This section identifies which of 11 crystals of space group Cm that contain sulfur has a band gap of 1.29 eV, within 0.04 eV. We calculated candidates one by one with HSEsol in VASP. We took the structures from earlier relaxations with PBE+D3(BJ). The table lists the mean atomic mass of each candidate, which was already known.

```
candidate  mean atomic mass (u)
WMo2Se3S3                 78.76
HfPtSe3S                 107.09
Sn4Se3S5                  72.67
Sn2SeS3                   68.76
Sn3Se4S2                  81.79
AlInS3                    47.60
Cd2SbPS6                  56.99
GaIn3Se3S                 85.39
BiSbS3                    85.38
W2Mo2SeS7                 71.91
Bi4Te3S3                 131.49
```

The choice of candidates followed a trend from earlier results for crystals of space group Cm that contain sulfur. In these, the band gap mostly falls as the mean atomic mass rises. Bi4Te3S3 was calculated first. It gives 0.74 eV. The value is too low. The next candidate, HfPtSe3S, has a lower mean atomic mass of 107.09 u and gives 0.79 eV. The result falls short of the target. Sn3Se4S2, with its lower mean atomic mass of 81.79 u, gives 1.20 eV. A linear estimate places the target near a mean atomic mass of 76.24 u. The closest remaining candidate is WMo2Se3S3, with 78.76 u, which gives 1.21 eV. To raise the result, we chose Sn4Se3S5, whose mean atomic mass is lower (72.67 u). This gives 1.27 eV. This crystal meets the target of 1.29 eV, and the search ends.